# A search over the pressure for the lattice parameter a of CoAgSi2 (Pmn2_1)

The aim of this search is to find the pressure at which the lattice parameter a of CoAgSi2 (Pmn2_1) reaches 3.1208 Å, within 0.0080 Å. The question is answered with PBEsol calculations in VASP. Only the settings 0, 1.5, 3 and 6 GPa are available for the runs.

As a starting point, a run at 0 GPa yields 3.3023 Å.

Pressure usually shortens the lattice parameters, as is known from physics. With the current value too high, this fixes the side on which the next setting lies, and 3 GPa was therefore run. Its result was 3.1258 Å. This result lies close enough to the target, so no further runs are needed.